For TiV3O8 (Cm), the biaxial strain in the (001) plane is sought at which the volume per atom comes to 11.19 Å³ (within 0.02 Å³). The runs use r2SCAN in VASP 6.6.1. Only the settings -3.6, -2.4, -1.2 and 0 % are available for runs.

At −1.2 % the first run gives 11.30 Å³.

So far the value is too high, and stretching a crystal usually gives it more volume. Hence the next run uses −3.6 %. Result: 11.13 Å³.

By a straight line through the last two points, the target lies at about −2.8 %. −2.4 % is nearest and gives 11.20 Å³.

This matches the target of 11.19 Å³ within the tolerance, so the search ends after three runs.